Which of 13 indium-doped crystals that contain aluminium reaches a change in volume per atom of 1.132 %, within 0.070 %? To answer this, I computed the change in volume per atom of one candidate at a time with PET-MAD-S 1.6 in UPET. From earlier calculations, I compiled the distance to the site's neighbours of all candidates, as listed below.

| candidate | crystal structure | defect | mean distance to neighbours (Å) |
|---|---|---|---|
| Al3Ru2 | I4/mmm | In-doped, cell of 45 atoms | 2.827 |
| BaAl4 | I4/mmm | In-doped, −1.5% biaxial strain in the (001) plane, cell of 25 atoms | 2.789 |
| GaAl3As4 | Pm | In-doped, cell of 32 atoms | 2.614 |
| Al7Cu | C2/m | In-doped, cell of 24 atoms | 2.870 |
| AlGaAsP | Pmm2 | In-doped, cell of 32 atoms | 2.568 |
| AlGaAsN | R3m | In-doped, cell of 28 atoms | 2.362 |
| AlAu4 | R-3m | In-doped, cell of 35 atoms | 2.925 |
| Ti3AlC | Pm-3m | In-doped, cell of 35 atoms | 3.007 |
| AlNi | CsCl type | In-doped, cell of 32 atoms | 2.572 |
| HfAl3 | I4/mmm | In-doped, cell of 36 atoms | 2.950 |
| Sc3AlN4 | I4/mmm | In-doped, cell of 32 atoms | 2.303 |
| Al5Ag | C2/m | In-doped, cell of 36 atoms | 2.915 |
| AlRu | P4/mmm | In-doped, −2.4% biaxial strain in the (001) plane, cell of 32 atoms | 2.624 |

Among indium-doped crystals that contain aluminium, a larger distance to the site's neighbours has in earlier calculations mostly gone together with a smaller change in volume per atom, and I relied on this to choose the next candidate.

I began with In-doped Sc3AlN4 and found a change in volume per atom of 2.408 %.

Since the result is above the target, the next candidate was In-doped Al3Ru2, with a larger distance to the site's neighbours of 2.827 Å. This gave 1.192 %.

I find that In-doped Al3Ru2 satisfies the target with 1.192 %, reached after two runs in total.